VWN2 (Imm2): finding the biaxial strain in the (010) plane for a given Fermi velocity

Find the biaxial strain in the (010) plane that brings the Fermi velocity of VWN2 (Imm2) to 4.17 ×10⁵ m/s within 0.05 ×10⁵ m/s. Calculations use PBEsol in VASP 6.6.1. We may carry out runs at -2, -1, 0, +1 and +2 % and at no intermediate or additional settings.

At +1 % the result is 3.85 ×10⁵ m/s.

The result is too low. To find the direction a second run is needed: at -1 % it gives 4.31 ×10⁵ m/s.

A straight line through the two latest results meets the target near -0.4 %, so the next run is at 0 %: 4.07 ×10⁵ m/s.

Between the neighbouring settings -1 % and 0 % the result passes 4.17 ×10⁵ m/s, but neither comes within the tolerance. The best available is 0 %, giving 4.07 ×10⁵ m/s. Drawing a straight line between the two results, the target would be reached at about -0.4 %.

The runs described above are collected in the following table, in the order they were performed.

| strain (%) | mean Fermi velocity (×10⁵ m/s) |
|---|---|
| 1 | 3.85 |
| -1 | 4.31 |
| 0 | 4.07 |